**The Debye temperature of crystals of space group R3m that contain sulfur: a targeted search**

Which of 8 crystals of space group R3m that contain sulfur has a Debye temperature of 324.4 K, within 5.0 K? The Debye temperature was calculated for one candidate at a time with SevenNet-0 in SevenNet 0.13.0. For every candidate, the mean atomic mass is known beforehand and given below.

| candidate | mean atomic mass (u) |
|---|---|
| Zn2Cd2SeS3 | 66.3 |
| In4CdSb4S | 109.1 |
| MoSn3TeS7 | 67.0 |
| Al3GaCd4As4S4 | 64.3 |
| KVS2 | 38.5 |
| Mg4TeSeS2 | 46.0 |
| CuSbSO | 58.3 |
| MgZnCd2S4 | 55.3 |

Among crystals of space group R3m that contain sulfur, a higher mean atomic mass has in earlier results mostly gone together with a lower Debye temperature, and the search makes use of this. For Al3GaCd4As4S4, the first candidate, the calculated Debye temperature is 236.2 K. To raise the result, a candidate with a lower mean atomic mass is needed. Mg4TeSeS2, at 46.0 u, gives 274.5 K. The next candidate is KVS2, selected for its lower mean atomic mass of 38.5 u, since the previous value was too low. Its result is 326.4 K. Since the value is within the tolerance, this crystal is identified as the one sought, and no further candidates need to be examined.